The search covers 9 crystals of space group Pbcn and stops at one whose density is 7.2 g/cm³, within 0.1 g/cm³. Calculations use r2SCAN in the unnamed plane-wave code, one candidate per run. Each candidate's mean atomic mass is available in advance and appears in the table below.

| candidate | mean atomic mass (u) |
|---|---|
| Y2S3 | 54.8 |
| HfO2 | 70.2 |
| BiVO4 | 54.0 |
| WO3 | 58.0 |
| ZnSe2O5 | 37.9 |
| ZrO2 | 41.1 |
| Y2O3 | 45.2 |
| SnO2 | 50.2 |
| TiO2 | 26.6 |

In crystals of space group Pbcn, the density is mostly higher when the mean atomic mass is higher, as earlier results show. The search uses this trend to pick candidates.

1. The first run, for ZnSe2O5, yields a density of 4.7 g/cm³.
2. Since the value is below the target, a crystal with a higher mean atomic mass is chosen next. This is Y2S3, at 54.8 u, and it gives 3.7 g/cm³.
3. The rule of thumb fails for Y2S3, whose result is further from the target. Other factors besides mean atomic mass play a part, and the search continues. With the value too low, HfO2 follows, with a higher mean atomic mass of 70.2 u. It yields 9.5 g/cm³.
4. To lower the result, the search moves to a lower mean atomic mass, choosing WO3 (58.0 u). Its result is 7.2 g/cm³.

This crystal is the one that was looked for, and the search ends after four runs.